This experiment searches 14 crystals of space group R3 for a minimum optical phonon frequency of 128.8 cm⁻¹, allowing 5.0 cm⁻¹ either way. Each candidate is calculated separately with PET-OMat-S, using UPET. Before the search starts, the bulk modulus of the candidates is already available from earlier calculations. The values are collected here.

```
candidate   bulk modulus (GPa)
NiAuSn2                  92.00
VIn3O6                  160.12
Ge7C5                   121.55
CdCo2SnO6               152.21
Al4NiAg3                101.89
Ni3SO6                  157.49
FeCuSn2O6               146.72
Zr3Si3N8                147.53
CoAuSn2                  96.43
Pd4Se3S5                 85.50
ScNi2RuO6               171.36
Co3PtSi3Ge              192.02
Co7NiSi8                218.72
Mn3SO6                  131.48
```

A guide for the search comes from earlier results for crystals of space group R3. Within this group, a higher bulk modulus mostly goes with a higher minimum optical phonon frequency. We start with CdCo2SnO6. Its minimum optical phonon frequency comes out as 102.6 cm⁻¹. The value is too low. We move to a higher bulk modulus and take ScNi2RuO6 (171.36 GPa), which gives 162.8 cm⁻¹. The straight line through the two latest results reaches the target at a bulk modulus near 160.54 GPa, so VIn3O6, at 160.12 GPa the nearest remaining choice, is calculated next. It gives 125.0 cm⁻¹. That is within the tolerance, so this is the crystal the search was meant to find.